To settle which biaxial strain in the (001) plane yields a mean nearest-neighbour distance of 2.5896 Å for Al4NiCu2Pt (Pmmm), within 0.0010 Å, a series of PBE calculations was run in CP2K. Because runs can only be performed at -2, -1, 0, +1 and +2 %, the question comes down to choosing among these settings.

A first calculation at 0 % yields 2.5742 Å. It is known that stretching a crystal usually moves its atoms apart. Since the value found so far is too low, the search shifts accordingly to +2 %, where the result is 2.5893 Å. That is within the tolerance, so the search ends there, after two runs.